Among 11 films that contain indium, one with an ionisation energy of 6.15 eV, within 0.10 eV, was sought. Candidates were calculated one after another with LDA, using SIESTA 5.4.2. The calculations used structures previously relaxed with PBEsol. Below, each candidate is listed with its band gap, taken from earlier calculations.

```
candidate,crystal structure,film,band gap (eV)
In3SbAs2(11-20),P3m1,6.6 Å,0.3
AlGaInAs3(11-20),P3m1,4.1 Å,1.7
InF3(11-20),R-3c,13.5 Å,2.5
In5As3P2(11-20),R3m,6.4 Å,0.5
In2Si2O7(110),C2/m,10.4 Å,2.1
YScInN3(010),Imm2,9.4 Å,1.1
Al2InSbAs2(100),Imm2,8.4 Å,0.9
ScInN2(110),P4/mmm,9.1 Å,0.1
ScGa2InN4(11-20),P3m1,8.4 Å,1.4
MgGaInO4(11-20),R3m,8.4 Å,1.8
Ga2InP3(100),I-4m2,5.9 Å,0.2
```

For films that contain indium, earlier results indicated that the ionisation energy was mostly higher where the band gap was larger. This rule guided the search. The calculation for Al2InSbAs2(100), the starting candidate, gave 5.06 eV. The value lay below the target, so ScGa2InN4(11-20), with a larger band gap (1.4 eV), followed. It gave 5.07 eV. A candidate with a larger band gap was needed because the result was too low. MgGaInO4(11-20), with 1.8 eV, gave 6.21 eV. With this result the crystal sought was found, and no further candidates were calculated.